This section asks which share of Cd replaced by Hg gives CdCN2 (R-3m) a lattice parameter c of 5.2823 Å, within 0.0010 Å. Each run is a PBEsol calculation in SIESTA. Runs are only possible at the following settings: 0, 33.3, 66.7 and 100 %.

The search begins at 100 %, with a result of 5.3022 Å. With the first run already at an end of the range and its value too high, there was just one direction left to go. Moving that way to 33.3 % gave 5.2895 Å. We are heading in the right direction but are not there yet. A run at 0 %, further along, gives 5.2827 Å. Since this lies within the tolerance, no further runs are needed.